Target: volume per atom of ZrO2 (P4_2/nmc) equal to 10.80 Å³ within 0.02 Å³, varying pressure. Method PBEsol, code CP2K. There are no runs outside 0, 2, 4 and 6 GPa, so intermediate settings cannot be checked.

First run, at 0 GPa: 11.13 Å³.
The last value is too high, and pressure lowers the volume per atom. The next setting is therefore 2 GPa, with a result of 10.99 Å³.
A straight line through the last two runs hits the target at about 4.7 GPa. The nearest available setting is 4 GPa, which gives 10.89 Å³.
A straight-line estimate through the last two runs gives about 5.8 GPa. Running the nearest setting, 6 GPa, yields 10.80 Å³.
This meets the target within the tolerance. Total: four runs.